Task: find the pressure at which the lattice parameter c of Hf2S (P6_3/mmc) reaches 11.72 Å, within 0.01 Å. Each run calculates the lattice parameter c with PBE in VASP. Runs are possible only at 0, 4, 8 and 12 GPa.

The first run, at 0 GPa, gives 11.79 Å. It is known that pressure usually shortens the lattice parameters. As the value so far is too high, 4 GPa is chosen next and yields 11.72 Å. That is close enough to 11.72 Å, and no further runs are made.